Using PBEsol in VASP, we search for the thickness of a film with (110) faces at which the density of states near the Fermi level of Pt (fcc) equals 1.805 states/eV per atom, give or take 0.004 states/eV per atom. Calculations are available only at 4.2, 6.9, 9.7 and 12.5 Å, so the answer has to be one of these settings.

The search opens with a run at 9.7 Å, which gives 1.817 states/eV per atom. Too high so far. Since one run alone does not show which way to go, a second one follows at 4.2 Å, yielding 2.566 states/eV per atom. The step was in the wrong direction. Turning back, we try 12.5 Å, which gives 1.807 states/eV per atom. That is close enough to 1.805 states/eV per atom, and the search stops after three runs.